The aim is to find, among 11 crystals of space group C2/c, one with a band gap of 5.40 eV to within 0.20 eV. Candidates are calculated one after another using PBE in ABINIT 10.8.3.

The following table lists the volume per atom of each candidate, known from earlier calculations.

<table>
<tr><th>candidate</th><th>volume per atom (Å³)</th></tr>
<tr><td>SiO2</td><td>15.638</td></tr>
<tr><td>LiNbO3</td><td>12.378</td></tr>
<tr><td>NaAlSi2O6</td><td>10.402</td></tr>
<tr><td>SrC2</td><td>19.520</td></tr>
<tr><td>LiTaO3</td><td>12.347</td></tr>
<tr><td>NaBiO2</td><td>16.066</td></tr>
<tr><td>YNbO4</td><td>12.599</td></tr>
<tr><td>NaInSi2O6</td><td>12.106</td></tr>
<tr><td>NaSbO2</td><td>16.276</td></tr>
<tr><td>YTaO4</td><td>12.529</td></tr>
<tr><td>LiBiO3</td><td>14.245</td></tr>
</table>

Earlier results for crystals of space group C2/c show that those with a larger volume per atom mostly have a smaller band gap, and this guides the choice.

The first candidate is NaInSi2O6, with a calculated band gap of 3.51 eV.

A smaller volume per atom is needed after this low result, and NaAlSi2O6, at 10.402 Å³, is calculated next, giving 5.27 eV.

In total two runs were needed to find the crystal that was looked for.